At which pressure does the electronic permittivity of SrMgH4 (Cmc2_1) come to 4.175, within 0.020? We answer this with calculations using PBE in the unnamed code. The settings available for the runs were 0, 2, 4 and 6 GPa, and no others.

The search begins at 6 GPa, with a result of 4.413. With the first run at an extreme setting and its value too high, every remaining setting lies on one side of it. Of these, we take 2 GPa next, and it gives 4.219.

The last step went the right way but not far enough, so we go further, to 0 GPa. It gives 4.122. The search ends without a match. The target of 4.175 falls between the results for the neighbouring settings 0 GPa and 2 GPa, but both miss it by more than the tolerance. Of the two, 2 GPa comes closest with 4.219, and a straight line between them meets the target at about 1.1 GPa.

All of the runs described above are gathered in the table that follows, in the order they were made.

```
pressure (GPa)  electronic relative permittivity
6                                          4.413
2                                          4.219
0                                          4.122
```